Determination of the pressure at which Mn2Ga5 (P4/mbm) attains a given maximum atomic spin moment

For Mn2Ga5 (P4/mbm), the maximum atomic spin moment depends on the pressure. The aim is to find the setting that gives 1.853 μB within a tolerance of 0.010 μB, and PBEsol calculations in GPAW are used for this. The settings at which a calculation may be performed are restricted to 0, 3, 6 and 12 GPa.

At 6 GPa, the calculation yields 1.945 μB. The value exceeds the target, but one run does not show which way to go. A further run at 3 GPa is made, and 1.997 μB is obtained. A straight line through the last two runs reaches the target at about 11.3 GPa. The nearest available setting is 12 GPa, which gives 1.851 μB. This value is accepted, as it lies within the tolerance of the target.